Matching a wanted extinction coefficient at 589 nm among crystals that contain cadmium

Candidate by candidate, r2SCAN calculations in VASP test 10 crystals that contain cadmium for an extinction coefficient at 589 nm within 0.050 of 0.472. The table below shows the band gap of every candidate, taken from earlier calculations.

| candidate | band gap (eV) |
|---|---|
| CdS (rock salt) | 0.74 |
| CdHgSn2Se2 (Pccm) | 0.00 |
| NaCdF3 (cubic perovskite) | 3.25 |
| CsCdF3 (cubic perovskite) | 4.08 |
| CdGeP2 (I-42d) | 1.24 |
| Mg5CdO6 (P-6m2) | 2.24 |
| CsCd4AsN2 (P4/mmm) | 0.00 |
| Mg7CdSi4 (P-43m) | 0.00 |
| CdHgS2 (P4/mmm) | 0.00 |
| CdCu2SiSe4 (I-42m) | 0.75 |

In earlier results for crystals that contain cadmium, candidates whose band gap is larger mostly have an extinction coefficient at 589 nm that is lower. This guides which one the search tries.

The first candidate is CdHgSn2Se2, and its extinction coefficient at 589 nm comes out at 2.971.

Too high. We turn to CsCdF3, whose band gap is larger at 4.08 eV, and obtain 0.000.

A linear estimate places the target at a band gap of about 3.43 eV. The candidate nearest to that is NaCdF3, at 3.25 eV, and it gives 0.000.

The result falls short. The next candidate, Mg5CdO6, has a smaller band gap of 2.24 eV and yields 0.003.

Too low. We turn to CdGeP2, whose band gap is smaller at 1.24 eV, and obtain 0.451.

That matches the target of 0.472, and the search ends after five runs.